Task: find the pressure at which MoTeS (R3m) has a maximum zone-centre phonon frequency without LO shift of 433 cm⁻¹, give or take 1 cm⁻¹. Each run uses LDA in CP2K. The available settings are 0, 1, 2 and 4 GPa. No others can be run.

To begin, we take 0 GPa. This yields 422 cm⁻¹.

The first setting was the outermost one available. Its value was too low. So the remaining choices all lie on one side. We try 2 GPa next and obtain 429 cm⁻¹.

A linear estimate from the last two points puts the target near 3.1 GPa. We run at 4 GPa, the closest setting on offer, and get 433 cm⁻¹.

The result falls within the tolerance. No further runs are needed.